Solving for biaxial strain in the (0001) plane: the mean nearest-neighbour distance of ScGa2InO6 (R3)

Which biaxial strain in the (0001) plane yields a mean nearest-neighbour distance of 1.961 Å (within 0.002 Å) for ScGa2InO6 (R3)? We answer with PBEsol calculations in Quantum ESPRESSO 7.5. Runs are possible at -1.5, -0.75, 0, +0.75 and +1.5 %, and at no other setting.

We begin with 0 %. The result is 1.976 Å. The current result is too high. We use the fact that stretching a crystal usually moves its atoms apart and choose -0.75 % as the next setting. This run gives 1.969 Å. A straight line through the last two runs reaches the target at about -1.61 %. The nearest available setting, -1.5 %, gives 1.962 Å. This matches the target 1.961 Å within the tolerance, so no further run is needed. The search uses three runs.

The table lists every run described above, in the order in which we make them.

| strain (%) | mean nearest-neighbour distance (Å) |
|---|---|
| 0 | 1.976 |
| -0.75 | 1.969 |
| -1.5 | 1.962 |